Using UPET with PET-OMat-S+D3(BJ), we search for the strain along [100] under uniaxial stress at which AuBr (P4_2/ncm) reaches a volume per atom of 27.26 Å³, within 0.01 Å³. Calculations are available only at the following settings: -2, -1, 0, +1 and +2 %.

The search begins at −1 %, where the result is 27.11 Å³. The value so far is too low. Since stretching a crystal usually gives it more volume, the next setting should lie on the side this indicates, so we try +1 %. It gives 27.24 Å³. The last step went the right way but not far enough, so the next run is at +2 %, further on. It gives 27.26 Å³. At +2 % we obtain 27.26 Å³, which meets the target. In total the search needed three runs.